# Search over biaxial strain in its plane for the target mean nearest-neighbour distance of Ga2In4Se5S (single layer)

For Ga2In4Se5S (single layer), we vary the biaxial strain in its plane and calculate the mean nearest-neighbour distance with MACE-MPA-0 in MACE until it meets 2.546 Å, within 0.001 Å. The available runs cover -1.5, -0.75, 0, +0.75 and +1.5 % and no other settings.

The search begins at 0 %, with a result of 2.559 Å.

Because stretching a crystal usually moves its atoms apart, a result that is too high points to -0.75 % as the next setting. That run gives 2.553 Å.

A linear estimate from the last two runs puts the target near -1.62 %. We run at -1.5 %, the closest available setting, and obtain 2.546 Å.

That is within the tolerance, which ends the search after three runs.

For reference, the following table lists the runs described above in chronological order.

| strain (%) | mean nearest-neighbour distance (Å) |
|---|---|
| 0 | 2.559 |
| -0.75 | 2.553 |
| -1.5 | 2.546 |